The biaxial strain in the (001) plane is varied until the minimum direct gap of Li8S3O (Pm-3m) lies within 0.005 eV of 2.918 eV. The minimum direct gap is obtained with PBE in the unnamed plane-wave code. Only the settings 0, +0.75, +1.5 and +2.25 % are available for calculation.

At 0 %, the first run yields 3.027 eV. At the starting setting, which lies at one end of the range, the value came out too high. All remaining candidates lie on one side of this setting. Of these, +0.75 % was run next. Its result is 2.990 eV. A linear estimate from the last two runs places the target near +2.21 %. The run at +2.25 %, the nearest available setting, gives 2.918 eV. This is within the tolerance. The search is complete.